Using r2SCAN in GPAW 26.7.0, we search for the biaxial strain in the (001) plane that gives Ge5Te4S (Cm) a mean nearest-neighbour distance of 2.6958 Å, within 0.0020 Å. The choice is limited to -1.2, 0, +1.2 and +2.4 %, because runs were possible only at these settings.

The search begins at 0 %, and the result there is 2.7002 Å.
Because the value is too high and one run gives no direction, a second calculation is done at +2.4 %. The result is 2.6858 Å.
A linear estimate from the last two runs puts the target at about +0.7 %, so the next run is at +1.2 %, the nearest setting available. It gives 2.6919 Å.
The target of 2.6958 Å lies between the results for 0 % and +1.2 %, which are neighbours among the available settings. Neither result is within the tolerance, so the search found no matching setting. The nearest is +1.2 % at 2.6919 Å, and linear interpolation puts the target at about +0.6 %.